Using PBE+D3(BJ) in GPAW, we search for the pressure at which the minimum direct gap of AlCuI3Br (Cm) equals 0.84 eV within 0.01 eV. Runs are possible only at 0, 0.5, 1 and 1.5 GPa.

Run 1 at 0 GPa gives 0.89 eV.

Result of the first run: too high, at the end of the range of settings. The search therefore continues on the one remaining side, with 1 GPa, which gives 0.80 eV.

By a straight line through the last two points, the target lies near 0.56 GPa. At 0.5 GPa, the closest available, the result is 0.84 eV.

This is within tolerance of the target, so the search ends.